At which biaxial strain in the (001) plane does the density of LaClO (P4/nmm) reach 5.640 g/cm³, within 0.010 g/cm³? Calculations with PBEsol in Quantum ESPRESSO answer this. Only the values -3, -1.5, 0, +1.5 and +3 % can be sampled in the calculations.

At 0 %, the first run gives 5.562 g/cm³. The value so far is too low. We know that stretching a crystal usually lowers its density. The next run therefore used −3 %. It gave 5.698 g/cm³. From a straight line through the last two points, the target lies at about −1.7 %. The run at −1.5 % gives 5.634 g/cm³. The result is within the tolerance, so the search stops. In total we made three runs.

The following table gives all runs above, in the sequence in which they were made.

```json
[
  {"strain (%)": 0, "density (g/cm³)": 5.562},
  {"strain (%)": -3, "density (g/cm³)": 5.698},
  {"strain (%)": -1.5, "density (g/cm³)": 5.634}
]
```